Among 10 elemental crystals, we search for one with a quasiparticle mass enhancement of 1.30 within 0.01, calculating each candidate separately with PBEsol+DMFT in w2dynamics. The calculations used crystal structures that had been relaxed beforehand with r2SCAN. The DMFT results are for the paramagnetic state at 600 K. Earlier calculations provide the maximum lasting d-shell moment of each candidate, as listed below.

```
candidate,structure,max. lasting moment of a d shell (μB)
Ni,fcc,0.32
Cr,bcc,0.08
Pd,bcc,0.09
Rh,fcc,0.12
Ti,Ibam,0.15
Ru,bcc,0.37
Pd,R-3m,0.14
Ru,Fmm2,0.10
Ru,fcc,0.14
Pd,P6_3/mmc,0.14
```

The next candidate was chosen using a trend from earlier results for elemental crystals: a larger maximum lasting d-shell moment mostly goes with a larger quasiparticle mass enhancement. Ni is calculated first, with a result of 2.25. This is too high, so a crystal with a smaller maximum lasting d-shell moment is next: Cr, whose maximum lasting d-shell moment is 0.08 μB. It gives 1.23. A linear estimate from the last two results points to a maximum lasting d-shell moment of about 0.10 μB. The closest remaining candidate is Ru (Fmm2), with 0.10 μB, which gives 1.19. Ru (Fmm2) moves the result away from the target instead of closer, so other factors besides the maximum lasting d-shell moment matter. The search goes on. Since the value is too low, the next candidate is Pd (R-3m), with a larger maximum lasting d-shell moment of 0.14 μB. Its result is 1.30. The search stopped here, since this crystal gives the required value within the tolerance.